At which pressure does the mean nearest-neighbour distance of RuSnAs2 (R3m) reach 2.429 Å? A deviation of 0.001 Å is allowed. The runs use PBEsol in GPAW. The settings at which a calculation may be performed are restricted to 0, 0.5, 1 and 2 GPa.

The first result is 2.433 Å. It comes from the run at 0 GPa. So far the result was too high. It is known that pressure usually brings the atoms closer together. That pointed to 1 GPa as the next setting. The run gave 2.426 Å.

Draw a straight line through the last two results. It meets the target near 0.57 GPa. The closest setting is 0.5 GPa, which gives 2.429 Å. The value is close enough to the target. No further runs are needed.